Which of the crystals that contain nickel has the formation energy we want

The question is which of 9 crystals that contain nickel has a formation energy of -0.431 eV/atom, within 0.030 eV/atom. I calculated the formation energy for one candidate at a time, with TPSS in VASP. The volume per atom of every candidate is already known from earlier calculations. I have listed them below.

\begin{tabular}{lr}
\hline
candidate & volume per atom (Å³) \\
\hline
NiPd5Ge3 (Amm2) & 14.477 \\
Ni4CuSn5 (P4/m) & 16.477 \\
NiMo5 (P-6m2) & 15.065 \\
NiAu (R-3m) & 14.265 \\
FeNi3 (Cu3Au type) & 10.749 \\
Ga3Ni5 (Cmmm) & 11.542 \\
NiRh5 (P-6m2) & 13.332 \\
FeNiP (P-62m) & 10.682 \\
FeNiSb (P-62m) & 14.764 \\
\hline
\end{tabular}

The choice was guided by earlier results for crystals that contain nickel. In those, a larger volume per atom mostly came with a higher formation energy.

I started with FeNiSb, which gives 0.113 eV/atom.

The value is too high. Next came Ga3Ni5, with a smaller volume per atom of 11.542 Å³. That gives -0.427 eV/atom.

This is the one. The search among the crystals stops here.